## Biaxial strain in the (001) plane as a control parameter for the volume per atom of In2O3 (Pbca)

For In2O3 (Pbca), we look for the biaxial strain in the (001) plane that gives a volume per atom of 12.631 Å³, accepting a deviation of 0.040 Å³. The runs are done with UPET at the PET-MAD-S 1.6 level. No settings other than -3, -1.5, 0, +1.5 and +3 % can be used for a run.

The first run, at +1.5 %, gives 12.710 Å³. Known from physics: stretching a crystal usually gives it more volume. With the current value too high, the search moves to 0 % and obtains 12.516 Å³. No available setting meets the tolerance. The target of 12.631 Å³ falls between the results for the neighbouring settings 0 % and +1.5 %, yet both miss it by too much. Closest is +1.5 %, which gave 12.710 Å³. Interpolating linearly between the two results, the target would be reached at about +0.9 %.